The search is for a crystal among 8 crystals of space group I-4m2 whose maximum zone-centre phonon frequency without LO shift is 313 cm⁻¹ within 7 cm⁻¹. Calculations with PBEsol+D3(BJ) in SIESTA 5.4.2 are done for one candidate at a time.

For each candidate, bulk modulus is already known from earlier calculations and is listed here:

| candidate | bulk modulus (GPa) |
|---|---|
| Cd4HgSe5 | 57 |
| Zn4CdSe3S2 | 74 |
| Zn2HgTe2Se | 53 |
| Al5As2P3 | 83 |
| Zn5Te2S3 | 67 |
| Mg4CdSe3S2 | 54 |
| MgCd4Se5 | 56 |
| Mg2HgTe2Se | 44 |

For crystals of space group I-4m2, earlier results show that a higher bulk modulus mostly goes with a higher maximum zone-centre phonon frequency without LO shift. This was used to guide the choice.

Starting with Al5As2P3, a value of 466 cm⁻¹ is found.

To bring the result down, Cd4HgSe5 was tried, having a lower bulk modulus of 57 GPa. It gives 211 cm⁻¹.

A linear estimate from the last two results places the target near a bulk modulus of 67 GPa. The closest remaining candidate is Zn5Te2S3, at 67 GPa, which gives 313 cm⁻¹.

This crystal meets the tolerance and is the one that was looked for.